Screening films with (110) faces that contain nitrogen for a target minimum direct gap

Which of these 14 films with (110) faces that contain nitrogen has a minimum direct gap of 2.90 eV, within 0.09 eV? The minimum direct gap is calculated with PBEsol in Quantum ESPRESSO, one candidate at a time. For each candidate, the mean nearest-neighbour distance is known from earlier calculations:

```json
[
  {"candidate": "Y2Sc3N5(110)", "crystal structure": "I4/mmm", "film": "4.7 Å", "mean nearest-neighbour distance (Å)": 2.1615},
  {"candidate": "Y2Sc2InN5(110)", "crystal structure": "I4mm", "film": "7.0 Å", "mean nearest-neighbour distance (Å)": 2.2272},
  {"candidate": "Sc3Ga2N5(110)", "crystal structure": "I4/mmm", "film": "8.8 Å", "mean nearest-neighbour distance (Å)": 2.1216},
  {"candidate": "BN(110)", "crystal structure": "zinc blende", "film": "10.2 Å", "mean nearest-neighbour distance (Å)": 1.5230},
  {"candidate": "InN(110)", "crystal structure": "zinc blende", "film": "8.8 Å", "mean nearest-neighbour distance (Å)": 2.1107},
  {"candidate": "LaTaN2O(110)", "crystal structure": "Fmmm", "film": "5.6 Å", "mean nearest-neighbour distance (Å)": 2.0289},
  {"candidate": "YScN2(110)", "crystal structure": "P4/mmm", "film": "4.7 Å", "mean nearest-neighbour distance (Å)": 2.1743},
  {"candidate": "ZrNF(110)", "crystal structure": "half-Heusler", "film": "5.5 Å", "mean nearest-neighbour distance (Å)": 2.1671},
  {"candidate": "InAlN2(110)", "crystal structure": "I-42d", "film": "6.6 Å", "mean nearest-neighbour distance (Å)": 1.9026},
  {"candidate": "GaN(110)", "crystal structure": "zinc blende", "film": "9.6 Å", "mean nearest-neighbour distance (Å)": 1.9052},
  {"candidate": "Sc4AlN5(110)", "crystal structure": "I4/m", "film": "14.7 Å", "mean nearest-neighbour distance (Å)": 2.1072},
  {"candidate": "YN(110)", "crystal structure": "rock salt", "film": "10.3 Å", "mean nearest-neighbour distance (Å)": 2.2674},
  {"candidate": "ScAlN2(110)", "crystal structure": "P4/mmm", "film": "4.3 Å", "mean nearest-neighbour distance (Å)": 2.0408},
  {"candidate": "In2PN(110)", "crystal structure": "–", "film": "8 Å, N at the surface", "mean nearest-neighbour distance (Å)": 2.2535}
]
```

Among films with (110) faces that contain nitrogen, a larger mean nearest-neighbour distance has mostly gone with a smaller minimum direct gap in earlier results. That is a useful guide for picking the next candidate.

A first calculation for Y2Sc2InN5(110) yields a minimum direct gap of 0.91 eV. To bring the value up, a crystal with a smaller mean nearest-neighbour distance is needed. InAlN2(110), with a mean nearest-neighbour distance of 1.9026 Å, gives 1.32 eV. That is below the target. Next comes BN(110), with a smaller mean nearest-neighbour distance of 1.5230 Å, and it gives 2.95 eV. The result falls within the tolerance, so this crystal is the answer and no more candidates need checking.